Goal: find the strain along [0001] under uniaxial stress at which the transverse strain of TaMo2C3 (P-6m2) reaches -0.20 %, within 0.04 %. Calculations with PET-OMat-S in UPET answer this. The settings open to us are limited to -1.6, -0.8, +0.8 and +1.6 %.

Starting at -0.8 %: 0.19 %. Next run: +1.6 %, chosen because the value is too high and a crystal that is stretched in one direction usually shrinks across it. It gives -0.37 %. A straight line through the last two runs reaches the target at about +0.87 %. The nearest available setting is +0.8 %, which gives -0.19 %. Done. At +0.8 % the result is -0.19 %, within range of -0.20 %, after three runs.

Table of these runs, chronological:

```
strain (%)  transverse strain (%)
-0.8                         0.19
1.6                         -0.37
0.8                         -0.19
```